For Sc3Al2GaN6 (Cm), the share of N replaced by O is varied until the calculated maximum gap near the Fermi level equals 1.88 eV within 0.02 eV. All runs use LDA in SIESTA. The geometries were taken from an earlier relaxation with r2SCAN. Only the following settings can be evaluated: 0, 5.56, 8.33 and 16.67 %.

The first run, at 0 %, gives 2.19 eV.

With the first run at the limit of the range giving too high a value, the remaining settings all lie on one side of it. Of these, 8.33 % is taken next. The result is 1.87 eV.

This satisfies the tolerance, and the search is concluded.

Interpolated between the runs, the setting for exactly 1.88 eV is about 8.07 %.